## Finding the pressure that gives Pd (fcc) a chosen mean nearest-neighbour distance

At which pressure does the mean nearest-neighbour distance of Pd (fcc) reach 2.683 Å, within 0.003 Å? Calculations with EAM in LAMMPS 22 Jul 2025 answer this. Calculations are available only at 0, 5, 10, 15 and 20 GPa.

The first run is made at 0 GPa. The result is 2.751 Å. The last result was too high. In general, pressure usually brings the atoms closer together. This led to 5 GPa as the next setting, with a result of 2.729 Å.

The last two runs define a straight line. It meets the target at about 15.5 GPa. The next run is at 15 GPa, the nearest setting. The result is 2.690 Å. The last step went the right way but not far enough. The next run is at 20 GPa, further on. It gives 2.674 Å. No available setting met the tolerance. The target of 2.683 Å lies between the results for 15 GPa and 20 GPa, but neither is close enough. The closer result came from 15 GPa, with 2.690 Å. A straight line between the two results reaches 2.683 Å at about 17.2 GPa.

Each run described above is listed below. The rows follow the order of the runs.

```
pressure (GPa)  mean nearest-neighbour distance (Å)
0                                             2.751
5                                             2.729
15                                            2.690
20                                            2.674
```